Calculations with MACE-MPA-0 in MACE 0.3.16 are used to find, among 10 crystals of two elements, a crystal with a density of 6.26 g/cm³, within 0.40 g/cm³. The candidates are treated one at a time.

Values of the mean atomic mass, available beforehand for every candidate, are collected in the table below.

| candidate | mean atomic mass (u) |
|---|---|
| Al3Co (P-3m1) | 34.97 |
| Al5In (P2/m) | 41.62 |
| Fe3Se4 (C2/m) | 69.06 |
| CaRh2 (cubic Laves) | 81.97 |
| NaS2 (I-42d) | 29.04 |
| CaF2 (rutile) | 26.02 |
| FePd3 (I4/mmm) | 93.78 |
| TaMo2 (CdI2 type) | 124.28 |
| Ni2Si5 (P4/mmm) | 36.83 |
| YPt3 (Cu3Au type) | 168.54 |

Among crystals of two elements, a higher mean atomic mass has generally been found to accompany a higher density in earlier results. The selection of candidates is guided accordingly.

For Al5In, the first crystal considered, the density comes out as 3.82 g/cm³. The result is below the target, which points to a crystal with a higher mean atomic mass. For CaRh2, with a mean atomic mass of 81.97 u, the value obtained is 7.45 g/cm³. Linear estimation from the two latest results indicates a mean atomic mass of about 68.74 u. Of those remaining, Fe3Se4 (69.06 u) is the nearest, and it gives 7.01 g/cm³. The guiding rule, applied to the results gathered so far, confines the mean atomic mass of the wanted crystal to the range from 41.62 u to 69.06 u. No candidate that remains untried lies in that range, and the search accordingly concludes after three runs. Of the crystals examined, Fe3Se4 came closest, with 7.01 g/cm³.